On the longitudinal speed of sound of crystals of three elements and the choice of a crystal with a set value

Which of 8 crystals of three elements comes to a longitudinal speed of sound of 7.45 km/s, within 0.20 km/s, was determined through successive vdW-DF2 calculations in VASP, one candidate per run.

The following table lists the candidates with their previously known mean atomic masses.

```
candidate	structure	mean atomic mass (u)
Si7GeC8	F-43m	22.83
Mg4SeO3	Pm-3m	28.02
Ti2CoW	P4/mmm	84.63
MnNiF6	R-3	28.45
Si7PbC8	F-43m	31.24
Si7SnC8	F-43m	25.71
LiBS2	I-42d	20.47
MnCoF6	R-3	28.48
```

Among crystals of three elements, a higher mean atomic mass has in earlier results mostly gone with a lower longitudinal speed of sound, which served as a guide in choosing the next candidate.

A calculation for MnCoF6, the first candidate, yields 4.53 km/s. The result lies below the target, and the search moves to a lower mean atomic mass. For LiBS2 (20.47 u) the calculation yields 7.46 km/s. The target is reached by LiBS2, whose value is 7.46 km/s.